### Which thickness of a film with (110) faces brings the ionisation energy of BN (zinc blende) to a set value

At which thickness of a film with (110) faces does BN (zinc blende) have an ionisation energy of 6.515 eV, within 0.020 eV? To find out, we run PBE calculations in ABINIT 10.8.3 at several settings. Calculations are available only at 3.8, 6.4, 9 and 11.5 Å, so the answer has to be chosen from among these settings.

At 3.8 Å, the first run gives a value of 6.231 eV. We started at one end of the available settings, and the value there is too low. Only the settings on the opposite side can help, so the next run uses 9 Å and yields 6.656 eV. The target falls between what 3.8 Å and 9 Å gave, so 6.4 Å comes next and gives 6.518 eV. With this result inside the tolerance, the search is finished.